Crystals of space group R-3m: search by mean nearest-neighbour distance

We search 10 crystals of space group R-3m for one with a mean nearest-neighbour distance of 2.8485 Å, within 0.0300 Å, and calculate each candidate in turn with MACE-MPA-0 in MACE.

The known mean atomic mass of every candidate appears in the following table.

| candidate | mean atomic mass (u) |
|---|---|
| AlCu4 | 56 |
| Cd2AsCl | 84 |
| RbLuSe2 | 105 |
| NaScO2 | 25 |
| Na2CdSe2O6 | 37 |
| NaBiS2 | 74 |
| AlMo | 61 |
| Sc3AlN4 | 27 |
| Ti2Nb3N5 | 44 |
| Ca3Zn2O5 | 33 |

The choice of candidates follows earlier results for crystals of space group R-3m, in which those with a higher mean atomic mass mostly show a larger mean nearest-neighbour distance.

Our first calculation, for Na2CdSe2O6, yields 1.9187 Å. Since the value is too low, we try RbLuSe2, which has a higher mean atomic mass (105 u). It gives 2.9987 Å. We need a lower result, so we take Cd2AsCl, with a lower mean atomic mass of 84 u. The calculation gives 2.8480 Å. The search therefore ends with this crystal as the one we are looking for.